Using VASP 6.6.1 with PBEsol, we locate the thickness of a film with (100) faces at which Na2MgCl4 (Pbam) reaches an ionisation energy of 6.917 eV to within 0.009 eV. The available settings are limited to 6.9, 10.3, 13.7 and 17.2 Å.

At 10.3 Å, the first calculation yields 6.759 eV. The value falls short of the target. To find the direction, we run a second calculation at 13.7 Å, which gives 6.745 eV.

Since the previous step goes in the wrong direction, we try 6.9 Å on the other side, which yields 6.918 eV. This lies within the tolerance of the target, and the search ends here.